Using PET-OMat-S in UPET 0.3.1, candidates from 10 crystals that contain nitrogen are calculated one after another to find a longitudinal speed of sound of 5.410 km/s, within 0.090 km/s. The table below lists the volume per atom for each candidate, taken from earlier calculations.

```
candidate,structure,volume per atom (Å³)
TaCr2WN2,P4mm,11.0
ZrHf2CN2,Imm2,12.1
TiNb2CN2,I4/mmm,10.9
Ta2W4CN5,P3m1,10.5
V3Bi3N8,Pm,16.3
Ta2CrCN2,P-6m2,10.3
Y4PN3,Pm-3m,17.0
ZrVN2,P-6m2,10.3
Ga3InAsN3,P3m1,15.4
Li12WMoN8,P-4m2,10.0
```

The choice draws on earlier results for crystals that contain nitrogen: those with a larger volume per atom mostly show a lower longitudinal speed of sound. The first candidate is V3Bi3N8, with a longitudinal speed of sound of 3.587 km/s. The value lies below the target, so the search turns to a smaller volume per atom and takes ZrHf2CN2, at 12.1 Å³. This gives 6.302 km/s. This is too high, so a crystal with a larger volume per atom is next: Ga3InAsN3, with 15.4 Å³. It gives 5.467 km/s. That value lies close enough to 5.410 km/s, and this crystal ends the search after three runs.